Which of 14 crystals that contain vanadium has an effective hole mass of 2.549 mₑ, within 0.070 mₑ? The effective hole mass is calculated for one candidate at a time, with r2SCAN in GPAW. The band gap of each candidate is known from earlier calculations. The table below lists them.

```
candidate           band gap (eV)
Cs2LiVS4 (Fddd)               1.9
VCu3Se3S (R3m)                1.0
VCu3Se2S2 (Cmm2)              1.0
V2MoO8 (Cmm2)                 1.1
VPb2Se2ClO8 (P2_1)            1.5
K4NbVAg2S8 (F222)             1.6
VIn2PO8 (Amm2)                3.5
LuVS4 (I4_1/amd)              0.8
ScTaVAlO8 (I-4)               2.6
YVS4 (I4_1/amd)               0.8
LuVSe4 (I4_1/amd)             0.5
Rb2LiVS4 (Fddd)               1.8
VAg3O4 (C2/c)                 1.1
V2O5 (Pmmn)                   2.1
```

Guide for this search: among crystals that contain vanadium, those with a larger band gap mostly have a larger effective hole mass. This comes from earlier results.

Starting candidate: YVS4, with 1.167 mₑ. The result is below the target. V2O5 has a larger band gap (2.1 eV) and is tried next. It gives 2.503 mₑ. This is the crystal that was looked for. The search ends here.